We ask which of 8 crystals that contain caesium has a formation energy of -2.3527 eV/atom, within 0.0700 eV/atom. We compute the formation energy for one candidate at a time with r2SCAN in the unnamed plane-wave code.

The table gives the volume per atom of the candidates, taken from earlier calculations.

| candidate | volume per atom (Å³) |
|---|---|
| Cs3KTl4O4 (P1) | 27.730 |
| CsK3Na4Se4 (P-43m) | 34.304 |
| Cs2PtBr3F3 (Fmm2) | 29.232 |
| CsRb4Ca2As3 (I4/mmm) | 36.694 |
| Cs2AgSbCl6 (Fm-3m) | 30.719 |
| Cs3K2AgSb2 (R-3m) | 41.847 |
| CsScW2O8 (P-3m1) | 20.032 |
| CsNaSe (half-Heusler) | 40.571 |

The choice of candidates follows a trend in earlier results for crystals that contain caesium. There, a larger volume per atom mostly comes with a higher formation energy.

The search begins with CsNaSe. Its formation energy is -1.0810 eV/atom. Since the value is above the target, we try Cs3KTl4O4, with a smaller volume per atom of 27.730 Å³. This gives -1.0818 eV/atom. This exceeds the target. The next candidate has a smaller volume per atom. We choose CsScW2O8, with 20.032 Å³, which yields -2.7095 eV/atom. A total of three runs did not yield the wanted crystal. The search rule, together with these results, points to a volume per atom between 20.032 Å³ and 27.730 Å³. None of the untried candidates has a volume per atom within these bounds. The result closest to the target was that of CsScW2O8, at -2.7095 eV/atom.